The task was to find the share of Si replaced by Ge at which the volume per atom of Si (P6_3/mmc) reached 20.6 Å³, within 0.1 Å³. This was determined with PBEsol calculations in Quantum ESPRESSO. Only the settings 0, 25, 50, 75 and 100 % were available for runs.

The first run, at 0 %, gave 20.0 Å³.

The initial setting was at one end of the range, and the result was too low. All remaining candidates lay on one side of it. The next run used 50 % and gave 21.2 Å³.

A linear estimate from the last two results put the target at about 25 %. The run was made at 25 %, the closest setting, and gave 20.6 Å³.

This satisfied the target value, 20.6 Å³, within the tolerance. The search was stopped after three runs.

The runs described above are listed below in the order in which they were carried out.

| share replaced (%) | volume per atom (Å³) |
|---|---|
| 0 | 20.0 |
| 50 | 21.2 |
| 25 | 20.6 |